Calculations with GPAW at the GLLB-SC level are employed to determine the pressure at which the band gap of WMo3Te5S3 (Pm) equals 0.863 eV within 0.010 eV. Before these calculations, all structures were relaxed using rev-vdW-DF2. Only the settings 0, 1, 2, 3 and 4 GPa are accessible to the calculations, which restricts the comparison to these points.

The opening run is made at 0 GPa and returns 1.147 eV. A value that is too high at the very end of the range leaves only the settings on one side to be tried, and the search accordingly moved to 2 GPa, where the result was 0.980 eV. Drawing a straight line through the last two points suggests roughly 3.4 GPa, so the run is made at the nearest setting, 3 GPa, which yields 0.902 eV. The last step did not go far enough, so the search advances to 4 GPa, obtaining 0.833 eV. The target of 0.863 eV falls between the results for 3 GPa and 4 GPa, two neighbouring settings, and since neither is within the tolerance, the search concluded without a match. The closest result is that of 4 GPa, at 0.833 eV, while a straight line between the two points meets the target at about 3.6 GPa.

Taken together, these calculations are summarized below in the order in which they were made.

```
pressure (GPa)  band gap (eV)
0                       1.147
2                       0.980
3                       0.902
4                       0.833
```